The target is an ionisation energy of 7.530 eV, within 0.050 eV. The candidates are 9 sheets that contain antimony. Each run uses PBE0@PBE in GPAW on one candidate. Atomic positions and cells were relaxed beforehand with r2SCAN+D3(BJ).

Previous calculations provide the band gap of all candidates. The table below lists them.

\begin{tabular}{lrr}
\hline
candidate & form & band gap (eV) \\
\hline
BiSb3Te6 & single layer & 1.8 \\
Bi2Sb4Te3Se6 & single layer & 1.8 \\
SbAsI6 & single layer & 3.4 \\
Bi5SbTe9 & single layer & 1.8 \\
BiSb3Te3Se3 & single layer & 1.6 \\
Sb4Se3S3 & 2 layers & 2.1 \\
Bi2Sb2Te5S & single layer & 1.7 \\
Bi3SbTe6 & single layer & 1.9 \\
SbBr3 & 4 layers & 4.1 \\
\hline
\end{tabular}

Within sheets that contain antimony, the ionisation energy is mostly higher where the band gap is larger. This rule from earlier results directs the search.

The first candidate is Bi2Sb4Te3Se6. Its ionisation energy comes out as 6.028 eV.

The result is too low. So the search turns to a larger band gap. The choice is SbBr3, at 4.1 eV. Its result is 7.519 eV.

The tolerance is met. The search ends after two runs.